We want the biaxial strain in the (110) plane at which ZrMnInAu (P4mm) has a maximum atomic spin moment of 3.22 μB. A tolerance of 0.01 μB is allowed. The runs use PBE in VASP 6.6.1. Runs are possible only at 0, +1, +2 and +3 %.

The first run is at 0 %. It gives 3.17 μB.

As the first run was made at an end of the range and fell short, there is just one direction left to explore. Trying +2 % gives 3.27 μB.

Draw a straight line through the last two points. It hits the target near +1.0 %. The next run is at +1 % and gives 3.22 μB.

This meets the target of 3.22 μB. The search took three runs.